The task was to find the share of Nb replaced by Ta that brought the longitudinal speed of sound of Nb3AsP2 (Cm) to 6.24 km/s, within 0.04 km/s. Each run was a MACE-MPA-0 calculation done in MACE 0.3.16. We could only run calculations at 33.3, 50, 83.3 and 100 %, so we limited the search to these settings.

Our first run was at 33.3 %. It gave 6.44 km/s. We had started at one end of the range, and the result there was already too high. Because no setting lay further out on that side, the search could only continue in the other direction. The next run used 50 % and returned 6.23 km/s.

Since this was close enough to the target of 6.24 km/s, no further runs were needed. Between the runs, an interpolation gave about 49.2 % as the setting for exactly 6.24 km/s.